### Reaching a wanted volume per atom in TiN (rock salt) by adjusting the share of Ti replaced by Sc

For TiN (rock salt), we look for the share of Ti replaced by Sc that brings the volume per atom to 11.51 Å³, allowing a deviation of 0.10 Å³, and we do so by running PBE calculations in VASP. The only settings at which we can run the calculation are 0, 33.3, 66.7 and 100 %.

Starting at 66.7 %, we obtain 10.77 Å³.

Since the result is too low and one point does not reveal the direction, we try 0 % next and obtain 9.59 Å³.

Since the last step took us away from the target, we try 100 %, on the opposite side, where the calculation gives 11.53 Å³.

Since this is within the tolerance of the target, the search ends at this point.

Between the runs, interpolation puts the point of exactly 11.51 Å³ near 99.1 %.